The question was at which share of Hf replaced by Zr the mean nearest-neighbour distance of Hf2VRe3 (P6_3/mmc) would reach 2.7522 Å, within 0.0008 Å, and we answered it with PBE calculations in Quantum ESPRESSO. Only the settings 0, 25, 50, 75 and 100 % are admissible for the calculations.

The first run, at 100 %, gave 2.7661 Å.

That first run, at the outermost setting, gave a value that was too high. Nothing lay past it, so we went the other way to 50 %, and the result was 2.7579 Å.

We drew a straight line through the last two points, which hit the target near 15 %. We ran at 25 %, the closest setting we had, and got 2.7539 Å.

The direction was right but the step was too short. The next run, further on at 0 %, gave 2.7500 Å.

So the search ended without a setting that hit 2.7522 Å. The results for 0 % and 25 % sat on either side of it, and no setting lay between those two. Neither was within the tolerance. The nearer was 25 %, giving 2.7539 Å. By linear interpolation the target would have been reached at about 14 %.